Target: a minimum direct gap of 0.95 eV (within 0.03 eV) among 9 crystals that contain tungsten. Candidates are calculated one at a time with rSCAN using VASP 6.6.1. All crystal structures are those relaxed with PBE+D3(BJ) before the present runs.

Known values of mean atomic mass for all candidates:

```
candidate	structure	mean atomic mass (u)
WMoTeSe3	P3m1	107.4
WMoSe4	P-3m1	99.3
WMoSe3S	P3m1	91.5
W2TeSe3	P3m1	122.0
WMoSe4	P-6m2	99.3
WMoS4	P-6m2	68.0
W3MoSe2S6	P3m1	83.1
W3MoTe4Se4	Cm	122.8
W3MoSe12	P4	99.7
```

Among crystals that contain tungsten, a higher mean atomic mass has mostly gone with a smaller minimum direct gap in earlier results. The choice of the next candidate relies on this, within crystals that contain tungsten only.

1. WMoSe4 (P-6m2) comes first and gives 1.42 eV.
2. Too high: the search moves to a higher mean atomic mass, choosing W2TeSe3 (122.0 u). The result is 1.24 eV.
3. The next candidate, W3MoTe4Se4, has a higher mean atomic mass of 122.8 u and gives 0.93 eV.

This crystal is the one sought, and the search ends after three runs.